Volume per atom of HfTiN (Cmmm) as a function of biaxial strain in the (001) plane

At which biaxial strain in the (001) plane does the volume per atom of HfTiN (Cmmm) equal 13.3 Å³, within 0.1 Å³? The question is answered by PBEsol calculations in VASP. Runs are restricted to the settings -1.5, 0, +1.5 and +3 %.

At +1.5 %, the first run yields 13.8 Å³. At this stage the result was too high. It is known that stretching a crystal usually gives it more volume. Accordingly, the search moved to -1.5 %, where the calculated value was 13.2 Å³. This satisfies the tolerance. In total the search comprised two runs. An interpolation between the runs gives about -1.00 % for exactly 13.3 Å³.